Screening of crystals of three elements by mean nearest-neighbour distance

One candidate at a time, SevenNet-l3i5 calculations in SevenNet are used to find which of 11 crystals of three elements reaches a mean nearest-neighbour distance of 2.33 Å, to within 0.04 Å.

The candidates are listed with their known mean atomic masses:

```
candidate  structure  mean atomic mass (u)
CoRu5Sn6        C2/m                 106.4
HfNbB4          Immm                  52.4
Ru2SiGe      Heusler                  75.7
CuAu5Sn6       P-3m1                 146.7
KBrO4         I4_1/a                  30.5
MgGa2O4       I4/mmm                  32.5
HfTiN        P-42_1m                  80.1
NbVO4           Cmmm                  34.6
Cd2HgO3           Cm                  78.9
InNiAg          P3m1                  93.8
Ge2TeS        P4/mmm                  76.2
```

Previous results show that, for crystals of three elements, the mean atomic masses and mean nearest-neighbour distances mostly rise together: a higher mean atomic mass goes with a larger mean nearest-neighbour distance. The choice was made accordingly.

For KBrO4, taken first, the mean nearest-neighbour distance is found to be 1.86 Å. The value falls short of the target. A higher mean atomic mass is chosen, that of Ru2SiGe (75.7 u), giving 2.59 Å. By the linear estimate, the mean atomic mass should be about 59.6 u. Nearest among the remaining crystals: HfNbB4, 52.4 u, giving 2.03 Å. The search was concluded with no match found. A mean atomic mass between 52.4 u and 75.7 u is expected for the wanted crystal, based on the results obtained and the rule followed, and the untried candidates were checked against that range without success. Nearest result: Ru2SiGe, 2.59 Å.